I have 11 crystals of space group Pmma that contain oxygen to choose from, and I want one with an effective electron mass of 0.43 mₑ within 0.02 mₑ. I compute the effective electron mass for one candidate at a time, with PBEsol in VASP. Earlier calculations already provide the band gap of each candidate. I list these values here.

| candidate | band gap (eV) |
|---|---|
| ZnCdGeO4 | 0.702 |
| LaTiNO2 | 0.725 |
| Zr2TiSnO8 | 1.908 |
| BaSrTi2O6 | 1.750 |
| AlHgNO | 1.933 |
| LaZrNO2 | 1.310 |
| YHfNO2 | 0.862 |
| LaHfNO2 | 1.272 |
| HfSnO4 | 2.880 |
| Sr2ZrHfO6 | 3.747 |
| LuHfNO2 | 1.006 |

Earlier results for crystals of space group Pmma that contain oxygen indicate that the effective electron mass tends to be larger when the band gap is larger, so I chose candidates with this in mind.

1. The first calculation, for Sr2ZrHfO6, gives 0.60 mₑ.
2. Since the result is too high, I moved to HfSnO4, whose band gap is smaller at 2.880 eV. The result is 0.80 mₑ.
3. For HfSnO4 the value moved the wrong way, contrary to what the rule of thumb suggests. So the band gap does not decide everything, and I carry on. Since the result is too high, I moved to LaHfNO2, whose band gap is smaller at 1.272 eV. The result is 0.51 mₑ.
4. Drawing a straight line through the two latest results suggests a band gap of roughly 0.828 eV. The closest remaining crystal is YHfNO2, at 0.862 eV, which yields 0.43 mₑ.

This is the crystal I was looking for, so the search ends after four runs.